Calculations with PBE in CP2K were used to find the thickness of a film with (11-20) faces that brought the density of states near the Fermi level of TaN (WC type) to 0.57 states/eV per atom, within 0.01 states/eV per atom. Settings available for the runs: 5.8, 7.3, 8.8 and 10.2 Å. Nothing in between could be run.

First run at 10.2 Å: 0.43 states/eV per atom. The first run had used a setting at one end of the range, and its result was too low. Only settings on one side were left, so 8.8 Å came next. It gave 0.51 states/eV per atom. The last step went the right way but not far enough, so the next run was at 7.3 Å, further on. It gave 0.54 states/eV per atom. Right direction, too short a step. Continued to 5.8 Å: 0.57 states/eV per atom. Target reached at 5.8 Å with 0.57 states/eV per atom, after four runs.

All runs described above are listed below in the order they were made.

```
thickness (Å)  DOS within 0.2 eV of the Fermi level (states/eV per atom)
10.2                                                                0.43
8.8                                                                 0.51
7.3                                                                 0.54
5.8                                                                 0.57
```